Which of 10 crystals that contain gallium has a band gap of 2.57 eV, within 0.10 eV? To answer this, AM05 calculations in SIESTA 5.4.2 were run for one candidate at a time. Values of volume per atom for all candidates were available from earlier calculations and are tabulated below.

| candidate | volume per atom (Å³) |
|---|---|
| Ga2TeS2 (I4_1md) | 25.723 |
| Y2AlGaN4 (I-4) | 12.865 |
| GaBO3 (R-3c) | 8.722 |
| AlGa2As3 (I-4m2) | 23.277 |
| YSc3GaInN6 (Cm) | 11.826 |
| GaAg2Au (P-6m2) | 16.747 |
| Ga3Pt2 (P-3m1) | 16.395 |
| Al3GaH12 (R-3m) | 12.108 |
| GaAuTeSe (R3m) | 28.249 |
| GaIn3As4 (P-43m) | 27.281 |

Earlier results for crystals that contain gallium showed that those with a larger volume per atom mostly had a smaller band gap. This trend guided the choice of candidates.

Candidate 1, AlGa2As3, gave a band gap of 0.85 eV. Below target, so the search moved to a smaller volume per atom: Y2AlGaN4 (12.865 Å³) gave 2.54 eV. This crystal met the target, so the search stopped here.